Using PBE+U in VASP, the formation energy is calculated for candidates from a set of 15 crystals that contain gold, one after another, until one reaches -1.703 eV/atom within 0.060 eV/atom.

Values of the volume per atom for the candidates are known from earlier calculations and are collected below.

| candidate | volume per atom (Å³) |
|---|---|
| EuIn3AuHg2 (Pmmn) | 26.01 |
| Eu2InAu2 (P4/mbm) | 27.72 |
| Na4VAuO5 (Cmcm) | 13.98 |
| Eu3Au14Bi (P3m1) | 21.40 |
| Gd3Ga8Au3 (Immm) | 19.51 |
| Ca4GdAu2 (P-1) | 31.52 |
| Li3Mn2AuO4 (Fddd) | 12.32 |
| Eu2Al3Au6 (R-3c) | 20.91 |
| GdAuAs2 (Cmce) | 21.14 |
| EuIn3Au3 (Pmmn) | 24.20 |
| BaGdAuSi3 (Fddd) | 23.17 |
| Eu2CoAu8 (P4/mmm) | 22.53 |
| CoAu2F8 (P2_1/c) | 15.46 |
| EuGaIn4Au (Pnma) | 25.29 |
| EuAl7Au3 (R-3c) | 18.73 |

In earlier results for crystals that contain gold, those with a larger volume per atom mostly had a higher formation energy. The search relies on this trend when choosing candidates. The calculation for EuGaIn4Au, the first candidate, gives -0.300 eV/atom. Since the result is above the target, a crystal with a smaller volume per atom is chosen next. This is Na4VAuO5, whose volume per atom is 13.98 Å³, and its result is -1.748 eV/atom. Since this result is within the tolerance of the target value, the search among the candidates is complete.